## Matching a required formation energy within crystals that contain niobium

This memo records a search among 12 crystals that contain niobium for a formation energy of −0.71 eV/atom within 0.09 eV/atom, calculating one candidate at a time with PBE in VASP 6.6.1. The mean atomic mass of each candidate is already known and is listed below.

```json
[
  {"candidate": "HfTiTaNbO8", "structure": "Cmm2", "mean atomic mass (u)": 52.35},
  {"candidate": "TaNbCN", "structure": "Pmma", "mean atomic mass (u)": 74.97},
  {"candidate": "ZrTaNbO6", "structure": "P3m1", "mean atomic mass (u)": 51.23},
  {"candidate": "Li2NbBiO6", "structure": "R-3", "mean atomic mass (u)": 41.18},
  {"candidate": "TiNb3Se8", "structure": "C2/m", "mean atomic mass (u)": 79.86},
  {"candidate": "TiNbO4", "structure": "P-42_1m", "mean atomic mass (u)": 34.13},
  {"candidate": "NbAlRu2", "structure": "P4/mmm", "mean atomic mass (u)": 80.51},
  {"candidate": "Nb8As7P", "structure": "P1", "mean atomic mass (u)": 81.17},
  {"candidate": "Nb3Te4", "structure": "P6_3/m", "mean atomic mass (u)": 112.73},
  {"candidate": "NbFeSn2O6", "structure": "Amm2", "mean atomic mass (u)": 48.22},
  {"candidate": "TaNbAs2O10", "structure": "Pmc2_1", "mean atomic mass (u)": 41.69},
  {"candidate": "Ta2NbVSi2", "structure": "P3m1", "mean atomic mass (u)": 93.65}
]
```

For crystals that contain niobium, earlier results show that those with a higher mean atomic mass mostly have a higher formation energy. The next candidate is chosen on this basis.

The search starts with ZrTaNbO6, which gives −2.67 eV/atom. To raise the value, a crystal with a higher mean atomic mass is taken: Ta2NbVSi2, at 93.65 u. Its result is 0.02 eV/atom. Joining the last two results by a straight line gives a mean atomic mass of roughly 82.14 u for the target. The closest candidate left is Nb8As7P, with 81.17 u. It gives −0.73 eV/atom. This crystal is the one sought. The search is complete.